Al2SbP (P4/mmm): reaching a target lattice parameter c by varying the pressure

The lattice parameter c of Al2SbP (P4/mmm) depends on the pressure. We look for the pressure that gives 5.36 Å, within 0.01 Å. For this we run PBEsol calculations in VASP. The runs are limited to 0, 1.5, 3 and 6 GPa.

We start at 0 GPa. The result is 5.38 Å. The result so far is too high. We know that pressure usually shortens the lattice parameters. So the next run uses 3 GPa. It gives 5.32 Å. By a straight line through the last two points, the target lies at about 1.0 GPa. We run at 1.5 GPa, the nearest setting. This gives 5.35 Å. The search ends here. At 1.5 GPa the value is 5.35 Å, which meets the target of 5.36 Å. It took three runs.